I tried to identify which of 15 crystals of space group P-3m1 that contain nitrogen has a density matching 6.828 g/cm³ within 0.200 g/cm³. For this I ran SevenNet-l3i5 calculations in SevenNet, one candidate at a time. Before calculating anything, I listed the known mean atomic mass of every candidate.

```
candidate   mean atomic mass (u)
TaCrN2                        65
Zr2MoN3                       53
TaV2N3                        54
ZrWMo2N4                      65
Y2CN2O2                       36
Hf4Al2CN                      99
HfTiVN3                       53
Hf2RuN3                       83
Zr3HfTi2N6                    53
HfWN2                         98
Nb2CN                         53
ZrNb3C2N2                     53
MnAg2N2                       60
MgMnMo2N4                     41
TiNb2N3                       46
```

For crystals of space group P-3m1 that contain nitrogen, earlier results suggest that the density is mostly higher when the mean atomic mass is higher. I used this rule to pick candidates. I began the search with Zr2MoN3 and obtained 7.638 g/cm³. This was too high, so I chose a crystal with a lower mean atomic mass next: TiNb2N3, whose mean atomic mass is 46 u. It gave 7.207 g/cm³. From a linear estimate based on the last two results, the target should lie near a mean atomic mass of 40 u. The closest remaining candidate was MgMnMo2N4, at 41 u, which gave 6.911 g/cm³. That meets the target of 6.828 g/cm³ within the tolerance, so this is the crystal I wanted, found after three runs.